The aim here is to find the biaxial strain in the (100) plane at which Pb4TeSeS2 (Pm) has a volume per atom of 29.83 Å³, within 0.03 Å³, using rev-vdW-DF2 calculations in VASP. The permitted settings are fixed at 0, +0.75, +1.5 and +2.25 %, and no other values can be requested.

The search begins with a run at 0 %. The result is 29.64 Å³.

At this point the result is too low. It is known that stretching a crystal usually gives it more volume, so the search moves to +0.75 %, obtaining 29.85 Å³. That is within the tolerance of the target value, and no further runs are needed.